Locating a target minimum direct gap among crystals of space group Fdd2

Using HSE06@PBE in GPAW 26.7.0, candidates from 9 crystals of space group Fdd2 are calculated one after another to find a minimum direct gap of 6.836 eV, within 0.200 eV. The crystal structures had been relaxed with PBE before these calculations. The following table gives the mean atomic mass of each candidate, which is already known.

| candidate | mean atomic mass (u) |
|---|---|
| GeSe2 | 77 |
| Ba6SiGeI4 | 119 |
| RbPH2O4 | 23 |
| Ag2O3 | 53 |
| Al2O3 | 20 |
| PtF4 | 54 |
| Au2O3 | 88 |
| Bi2O3 | 93 |
| NaBiS2 | 74 |

Earlier results for crystals of space group Fdd2 show that those with a higher mean atomic mass mostly have a smaller minimum direct gap, and this guides the choice.

A first calculation, for GeSe2, yields a minimum direct gap of 2.502 eV. Since the result is below the target, the next candidate has a lower mean atomic mass. The choice is RbPH2O4 (23 u), which gives 6.925 eV. That value lies close enough to 6.836 eV, and this crystal ends the search after two runs.